## The elastic constant C11 of Cu (fcc) as a function of pressure

The question is which pressure gives Cu (fcc) an elastic constant C11 of 207.57 GPa, within 2.00 GPa. Runs at several settings with PBEsol in VASP 6.6.1 answer it. For reference, the available settings are 0, 1.5, 3, 4.5 and 6 GPa, and no others.

At 4.5 GPa, the first calculation yields 230.36 GPa. The value is above the target, and a single run cannot tell the direction, so we try 6 GPa next. The result is 238.95 GPa. A linear estimate based on the two most recent runs points to about 0.5 GPa. Running at the nearest setting, 0 GPa, gives 204.39 GPa. The target lies between the results at 0 GPa and 4.5 GPa, so the next run is at 3 GPa, between the two. It gives 221.68 GPa. Since the runs at 0 GPa and 3 GPa bracket the target, we try 1.5 GPa, which lies between them. The result is 213.03 GPa. The search stops here with no setting found. The target of 207.57 GPa falls between the results for the neighbouring settings 0 GPa and 1.5 GPa, but both miss the tolerance. The closest result is 204.39 GPa, for 0 GPa. Between them, a straight line reaches the target at about 0.6 GPa.